It was to be determined at which pressure the volume per atom of Si3GeSnC3 (P3m1) comes to 13.87 Å³ within 0.06 Å³. Calculations were performed with SevenNet at the SevenNet-l3i5 level. Calculations can be performed only at the following settings: 0, 3, 6, 9 and 12 GPa.

At 0 GPa, a value of 14.35 Å³ was obtained in the first run. So far the result is too high. It is known that pressure lowers the volume per atom. Accordingly, 6 GPa is chosen as the next setting, and 13.76 Å³ is obtained. As the results at 0 GPa and 6 GPa enclose the target, a run at 3 GPa was carried out next. The result was 14.04 Å³. No setting reaches the target within the tolerance. The target of 13.87 Å³ lies between the results for the neighbouring settings 3 GPa and 6 GPa, but neither result is close enough. The closest is obtained with 6 GPa, at 13.76 Å³. A straight line between the two results reaches the target at about 4.8 GPa.

In the table below, each run described above is given in the order of execution.

| pressure (GPa) | volume per atom (Å³) |
|---|---|
| 0 | 14.35 |
| 6 | 13.76 |
| 3 | 14.04 |